Question: at which share of Hf replaced by Zr does the volume per atom of Hf3WO8 (P-4m2) reach 10.75 Å³, within 0.01 Å³? I answer it with r2SCAN+D3(BJ) calculations in the unnamed code. My calculations are restricted to 0, 33.3, 66.7 and 100 %, so the answer has to come from those runs.

The first setting I try is 0 %. Result: 10.67 Å³. My first run was at one end of the range of settings, and its value came out too low. That leaves only settings on one side, so I ran 66.7 % next. It gives 10.75 Å³. Close enough to 10.75 Å³. I stop the search after two runs.